The goal is a band gap of 1.068 eV for W4TeSe6S (Cm), within 0.008 eV. We change the biaxial strain in the (100) plane and calculate the band gap with r2SCAN, using VASP. The structures used here come from an earlier relaxation with r2SCAN+D3(BJ), which is another method. Pick the setting from this list: -2.25, -1.5, -0.75 and 0 %. Other values cannot be run.

We start at 0 %. The result is 0.977 eV. The result of the first run, at an end setting, is too low. This leaves settings on one side only. So -1.5 % is the next choice. It gives 1.055 eV. We keep going in the same direction. At -2.25 % we get 1.093 eV. The target 1.068 eV lies between the results for -2.25 % and -1.5 %. These two settings are neighbours. Neither result is within the tolerance. The closest is -1.5 %, with 1.055 eV. A straight line between the two results reaches the target at about -1.76 %.